### A search over the share of As replaced by Sb for a given density of AlAs (zinc blende)

For AlAs (zinc blende), the question was which share of As replaced by Sb would bring the density to 3.966 g/cm³, within 0.020 g/cm³. Runs with PBE in Quantum ESPRESSO were made to settle it. Runs could be carried out only at 0, 25, 50, 75 and 100 %, so the search was restricted to these settings.

The search started with a run at 75 %, which gave 4.008 g/cm³. As the first value was too high and its trend unknown, a second run was made at 25 %, which gave 3.756 g/cm³. The results at 25 % and 75 % enclosed the target, so 50 % was chosen next. This gave 3.895 g/cm³. The settings 50 % and 75 % were neighbours, and the target of 3.966 g/cm³ lay between their results. Neither result fell within the tolerance, so the search ended without a match. The closer of the two was 75 %, with 4.008 g/cm³. A straight line between the two results reached the target at about 66 %.